The question addressed here is which of 10 crystals of space group C2/m has a formation energy of -0.49 eV/atom, within 0.10 eV/atom. The formation energy is calculated with LDA in SIESTA for one candidate at a time.

The table below gives the mean nearest-neighbour distance of the candidates, taken from earlier calculations.

```
candidate  mean nearest-neighbour distance (Å)
LiScZr2O6                                1.996
RuSe4                                    2.445
YSc3In2N6                                2.250
Nb2CN                                    2.184
Al2InN3                                  2.067
NiAsSe3                                  2.424
TaNbN2                                   2.127
Hf2SiGeO8                                1.860
MgCd6O7                                  2.257
PtSn3S8                                  2.501
```

Previous results for crystals of space group C2/m suggest a common trend: where the mean nearest-neighbour distance is larger, the formation energy is mostly higher as well, and the search draws on this.

The search begins with LiScZr2O6, whose formation energy comes out as -3.50 eV/atom.

This falls short of the target, and the search therefore turns to a crystal with a larger mean nearest-neighbour distance, namely PtSn3S8 (2.501 Å). Its result is -0.55 eV/atom.

This crystal thus meets the target of -0.49 eV/atom, which concludes the search.